Calculations with PET-OMAD-S in UPET 0.3.1 were used to determine the share of Cd replaced by Mg at which CdO (rock salt) attains a mean nearest-neighbour distance of 2.197 Å, within 0.010 Å. Only the settings 0, 25, 50, 75 and 100 % are accessible in the present set of runs.

At 100 %, the initial calculation yields 2.109 Å.

75 % was tried next, because the first run, made at the end of the range of settings, gave a value that was too low and left candidates on one side only. It gave 2.198 Å.

Since this result is within the tolerance, no further runs were needed. In total, the search took two runs.